Here I try to find, out of 14 crystals of space group P4/mmm, one whose formation energy is -1.99 eV/atom within 0.10 eV/atom. Each candidate is calculated separately with MACE-MPA-0 in MACE 0.3.16. For each candidate, the mean nearest-neighbour distance is available from earlier calculations:

```
candidate   mean nearest-neighbour distance (Å)
Ba3ZrHf2O9                                 2.28
Co2RhRu                                    2.59
AlNi6Si                                    2.47
Mn2NiAg                                    2.61
Al4NiCu2Pt                                 2.56
BaSnSeO2                                   2.47
K2HgSnI6                                   3.25
Ca2NbBiO6                                  2.23
BeNiCu2                                    2.42
ScNbGa2                                    2.88
BaGe2PbO6                                  2.13
Sr3Ta2SnO9                                 2.20
CaZr2ZnO6                                  2.24
TiTaAl2                                    2.81
```

My choice was guided by earlier results for crystals of space group P4/mmm. In these, a larger mean nearest-neighbour distance mostly comes with a higher formation energy.

My first calculation is for Ba3ZrHf2O9 and gives -3.48 eV/atom.

To bring the value up, I pick Mn2NiAg, with a larger mean nearest-neighbour distance (2.61 Å), and get 0.11 eV/atom.

A linear estimate gives a mean nearest-neighbour distance of about 2.42 Å. The nearest remaining candidate is BeNiCu2 with 2.42 Å, and its result is -0.09 eV/atom.

I am ending the search without a match. From the results so far and the rule that guided the search, the crystal I want should have a mean nearest-neighbour distance between 2.28 Å and 2.42 Å, but none of the untried candidates falls in that range. The closest result was that of Ba3ZrHf2O9, at -3.48 eV/atom.